**Selection of crystals of space group P4/mmm that contain cadmium by maximum atomic spin moment**

Question: which of 14 crystals of space group P4/mmm that contain cadmium has a maximum atomic spin moment of 6.611 μB, within 0.100 μB? Method: PBE in VASP 6.6.1, one candidate per run.

Earlier calculations provide these values of the mean nearest-neighbour distance:

\begin{tabular}{lr}
\hline
candidate & mean nearest-neighbour distance (Å) \\
\hline
Mn6GaCdC2 & 2.10 \\
MnCd2Cu & 2.80 \\
V3Cd8Pd & 2.98 \\
TiMnCd2O6 & 2.05 \\
MnCd3O4 & 2.35 \\
MnCdTe2 & 2.99 \\
Cd2Fe6CN & 2.11 \\
MnCdPb2O4 & 2.20 \\
MnCdO2 & 2.32 \\
CdFeCo2 & 2.52 \\
CdNiO2 & 2.27 \\
CdCoO2 & 2.25 \\
Cd2Co6CN & 2.08 \\
NaEuCd2 & 3.31 \\
\hline
\end{tabular}

The choice is guided by earlier results for crystals of space group P4/mmm that contain cadmium. In these, a larger mean nearest-neighbour distance mostly comes with a larger maximum atomic spin moment.

The first candidate is CdCoO2. Its maximum atomic spin moment comes out at 2.600 μB. The result is below the target. The next candidate should have a larger mean nearest-neighbour distance. NaEuCd2, at 3.31 Å, gives 6.624 μB. The crystal meets the target. No further candidates are needed.